At what biaxial strain in the (001) plane does the Fermi velocity of LaAu (Cmcm) reach 4.693 ×10⁵ m/s, to within 0.005 ×10⁵ m/s? This question is addressed here by calculations with r2SCAN in the unnamed plane-wave code. The set of settings at which calculations were possible is limited to -1, -0.5, 0, +0.5 and +1 %.

The first calculation, at 0 %, gives 4.751 ×10⁵ m/s. The result exceeds the target, but one run alone does not show which way to move. A second run at -1 % gives 4.800 ×10⁵ m/s.

A linear estimate from the last two runs places the target near +1.18 %. The closest setting that can be used is +1 %, and there the value is 4.696 ×10⁵ m/s. The target is thus reached within the tolerance, and the search ends here.